Which biaxial strain in the (0001) plane brings the mean nearest-neighbour distance of MnRuO3 (R3c) to 1.978 Å, within 0.002 Å? PBE calculations in the unnamed plane-wave code give the answer. The only available settings are -2, -1, 0, +1 and +2 %.

Starting at 0 % gives 1.962 Å.

The value so far is too low. Since stretching a crystal usually moves its atoms apart, the next run uses +1 %, which gives 1.970 Å.

From the last two runs, a straight line points to about +2.0 %. Running at the nearest setting, +2 %, gives 1.979 Å.

This meets the target of 1.978 Å within tolerance, and no further runs are needed.